The question here is at which pressure the volume per atom of Pt (fcc) reaches 14.94 Å³, within 0.01 Å³. Calculations with PBEsol in VASP 6.6.1 answer it. Keep in mind that we can only run the calculations at 0, 1.5, 3, 4.5 and 6 GPa, so the answer has to be one of those settings.

I started at 0 GPa, which gives 15.02 Å³.

The current result is too high, and pressure lowers the volume per atom. Putting those two together, the next setting to try was 1.5 GPa. It gave 14.94 Å³. That is close enough to 14.94 Å³, so no further runs were needed.